We wanted to find the biaxial strain in the (001) plane at which CdTe (rock salt) had a density of states near the Fermi level of 0.26 states/eV per atom, give or take 0.01 states/eV per atom. For that we ran r2SCAN in VASP. Only the settings -4.5, -3, -1.5 and 0 % are admissible for the calculations.

The first run, at 0 %, gave 0.34 states/eV per atom. That first run, at the outermost setting, gave a value that was too high. Nothing lay past it, so we went the other way to -1.5 %, and the result was 0.33 states/eV per atom. That step went the right way but not far enough, so we went further, to -3 %. It gave 0.30 states/eV per atom. A straight line through the last two runs reached the target at about -5.0 %. The nearest setting available was -4.5 %, and it gave 0.26 states/eV per atom. So we had hit the target within the tolerance and stopped.

The table below lists every run described above, in the order they were made.

| strain (%) | DOS within 0.2 eV of the Fermi level (states/eV per atom) |
|---|---|
| 0 | 0.34 |
| -1.5 | 0.33 |
| -3 | 0.30 |
| -4.5 | 0.26 |